The question is at which pressure the density of Cr2N (P-31m) reaches 7.21 g/cm³, within 0.01 g/cm³. I answered it with calculations using PBEsol in the unnamed plane-wave code. As for the grid, it covers -2, -1, 0, 0.3, 0.7, 1.5, 3, 5, 7.5 and 10 GPa and nothing in between, since no other settings could be run.

Starting at 0.3 GPa, the result is 7.00 g/cm³.
So far the result is too low, and pressure raises the density. That points to 0.7 GPa, and running it gave 7.01 g/cm³.
Linearly, the last two runs point to about 8.70 GPa. I used 7.5 GPa, the nearest setting, and got 7.15 g/cm³.
Based on a straight line through the previous two runs, about 10.41 GPa should do it. Running at 10 GPa, the nearest option, gives 7.20 g/cm³.
With that, the target is met within tolerance and no further runs are needed.